Search among crystals of space group P31m for a target formation energy

This entry searches 9 crystals of space group P31m for one with a formation energy of -0.778 eV/atom, within 0.010 eV/atom. Candidates are calculated one by one with HSE06 in the unnamed plane-wave code. Volume per atom for each candidate, from earlier calculations:

```
candidate    volume per atom (Å³)
Ga6As5N                    20.485
Hf5NbC3                    16.088
AlGa2Ag3S6                 18.791
NbV5C3                     11.103
Li2Al3AgTe6                26.554
Ta5NbC3                    13.758
Ti5NbC3                    13.156
LiAl3Ag2Te6                26.756
Al2GaAg3S6                 18.593
```

Earlier results for crystals of space group P31m show that a larger volume per atom mostly goes with a higher formation energy. This guides the choice.

Starting with LiAl3Ag2Te6 gives a formation energy of -0.478 eV/atom. Above the target. A smaller volume per atom is needed, so Ta5NbC3 comes next, with 13.758 Å³. Its result is -0.771 eV/atom. This crystal meets the target. Done.